To identify a crystal with an effective hole mass of 0.8 mₑ (tolerance 0.1 mₑ) among 11 crystals of four elements, PBEsol+D3 calculations were run in SIESTA for one candidate at a time. Structural relaxation had been carried out beforehand with PBEsol, and those structures were used without change.

The table below gives the minimum direct gap for each candidate, as obtained in previous calculations.

```
candidate             minimum direct gap (eV)
AlGa2As2P (P3m1)                         1.16
SiGe2SnO8 (Immm)                         1.71
Al3Ga2Sb4As (R3m)                        0.33
NaLiAs2Se4 (Cm)                          0.59
Zn6Cd2SeS7 (P3m1)                        1.42
Si2GeSnO8 (Cmm2)                         2.19
Cs2Sn2Br3Cl3 (P-4m2)                     0.36
LiGa2AgS4 (I-42m)                        1.58
CsRbPb2I6 (Pmn2_1)                       2.42
Al2GaP2N (Cm)                            0.36
Al3SbAsP (Imm2)                          1.14
```

Among crystals of four elements, earlier results showed that the effective hole mass was mostly larger where the minimum direct gap was larger, and candidates were chosen accordingly.

1. For Al3Ga2Sb4As, the first crystal calculated, the result was 0.1 mₑ.
2. Since the value fell short of the target, the next candidate had a larger minimum direct gap. This was Zn6Cd2SeS7 (1.42 eV), which gave 0.5 mₑ.
3. From the last two results, a straight line indicated a minimum direct gap of about 2.24 eV. Of the crystals not yet calculated, Si2GeSnO8 (2.19 eV) was closest and gave 1.4 mₑ.
4. Fitting a straight line to the last two points gave a minimum direct gap of roughly 1.68 eV for the target. The candidate nearest to this, SiGe2SnO8 (1.71 eV), gave 1.3 mₑ.
5. The result was too high, so a crystal with a smaller minimum direct gap was chosen next: LiGa2AgS4, with a minimum direct gap of 1.58 eV. It gave 0.8 mₑ.

This crystal was therefore the one sought, and the search ended.